Calculations with LDA in CP2K 2026.2 were used to determine the biaxial strain in the (0001) plane at which GaAlSb2 (R3m) attains a mean nearest-neighbour distance of 2.6328 Å, within 0.0010 Å. Within this study, runs can be made at -1, 0, +1 and +2 % and at no other setting.

Starting from +1 %, we obtain 2.6361 Å. At this stage the result was too high. It is known that stretching a crystal usually moves its atoms apart, so 0 % was chosen next, giving 2.6294 Å. The search ended without a match. Although the target of 2.6328 Å falls between the results for 0 % and +1 %, which are adjacent settings, both lie outside the tolerance. Of the two, +1 % comes closest (2.6361 Å). A straight line between them reaches the target at roughly +0.5 %.